Minimum direct gap of crystals of space group P4mm that contain oxygen: search for a set value

Question: which of the 10 crystals of space group P4mm that contain oxygen has a minimum direct gap of 2.300 eV, within 0.050 eV? The minimum direct gap is calculated with optB88-vdW in CP2K, one candidate at a time. Mean nearest-neighbour distance of the candidates, from earlier calculations:

```
candidate  mean nearest-neighbour distance (Å)
GeSnO2                                    2.17
ZrTiPb2O6                                 2.09
CaSnO2                                    2.25
BaTiO3                                    2.10
BaSnO2                                    2.37
ZnGeSn2O4                                 2.13
SrSnO2                                    2.32
BaSrTi2O6                                 2.09
TiGeO3                                    1.93
PbTiO3                                    2.01
```

In earlier results for crystals of space group P4mm that contain oxygen, the minimum direct gap is mostly smaller where the mean nearest-neighbour distance is larger. This is used to select among the candidates.

Run 1, CaSnO2: 1.887 eV. Too low. Next candidate, smaller in mean nearest-neighbour distance: ZnGeSn2O4 (2.13 Å), with 1.901 eV. Too low, so a crystal with a smaller mean nearest-neighbour distance is next: PbTiO3, with mean nearest-neighbour distance 2.01 Å. It gives 2.965 eV. Since the last result is too high, the next candidate has a larger mean nearest-neighbour distance: BaTiO3, at 2.10 Å, giving 2.267 eV. The target is 2.300 eV, and this crystal meets it. Total: four runs.